For TiRuO3 (R3c), we need the biaxial strain in the (0001) plane at which its density comes to 6.528 g/cm³ within 0.008 g/cm³. We find it with r2SCAN runs in VASP. The available settings are -3, -2, -1 and 0 %, and runs are limited to these.

A first run at 0 % returns 6.367 g/cm³. It is known that stretching a crystal usually lowers its density. As the current value is too low, the search moves to -2 % and obtains 6.467 g/cm³. Drawing a straight line through the last two points puts the target near -3.2 %. We run the closest available setting, -3 %, and get 6.528 g/cm³. This lies within the tolerance of the target, so the search ends after three runs.